### Tuning the density of Si3Ge3N8 (Pm) by share of Si replaced by Sn

Looking for the share of Si replaced by Sn that gives Si3Ge3N8 (Pm) a density of 4.9 g/cm³ (within 0.1 g/cm³). Using PBEsol+D3 in SIESTA. We can compute at 0, 33.3, 66.7 and 100 % and at no other settings.

Run 1, at 0 %, gives 4.3 g/cm³. The value from the first run was too low. That run was already at an end of the available settings. So the search moves to the one side left. Next is 33.3 %, with 4.9 g/cm³. The result is within the tolerance. The search is finished after two runs.